The thickness of a film with (001) faces at which the minimum direct gap of RbCl (rock salt) attains 5.26 eV, within 0.01 eV, was located by means of vdW-DF-cx calculations in SIESTA. Prior to these calculations, all structures were relaxed with PBEsol. Runs are available at 6.5, 9.8, 13.1 and 16.3 Å and at no other settings.

The search started at 6.5 Å, where the value obtained was 5.46 eV. An extreme setting was used for the first run, and its value exceeded the target. The remaining candidates therefore all lay to one side of it. Moving to 13.1 Å gave 5.29 eV. The last step moved in the right direction but not far enough, so the next calculation was made further on, at 16.3 Å. It gave 5.25 eV. With this value inside the tolerance, the search was concluded.